Calculations with PBE+D3(BJ) in VASP 6.6.1, one candidate at a time, should find which of 12 crystals of space group Cm that contain phosphorus has a mean nearest-neighbour distance of 2.34 Å within 0.04 Å. Each candidate comes with a known mean atomic mass, as listed below:

| candidate | mean atomic mass (u) |
|---|---|
| GaB3P2N2 | 24 |
| As3P | 64 |
| GaAsP2 | 52 |
| AsPTeSe2 | 78 |
| AlB5PN5 | 15 |
| Ti2As3P2I3 | 76 |
| HgPBr | 104 |
| Bi2Sb2P3I3 | 114 |
| NbPS4 | 42 |
| AsP3 | 42 |
| AlB7P2N6 | 16 |
| GaB5P2N4 | 20 |

Earlier results for crystals of space group Cm that contain phosphorus show that those with a higher mean atomic mass mostly have a larger mean nearest-neighbour distance, and this guides the choice of the next candidate.

Starting with As3P, we find a mean nearest-neighbour distance of 2.40 Å. Too high, so we pick a crystal with a lower mean atomic mass, namely GaAsP2 at 52 u. It yields 2.36 Å. GaAsP2 reaches 2.36 Å, close enough to 2.34 Å, and so ends the search after two runs.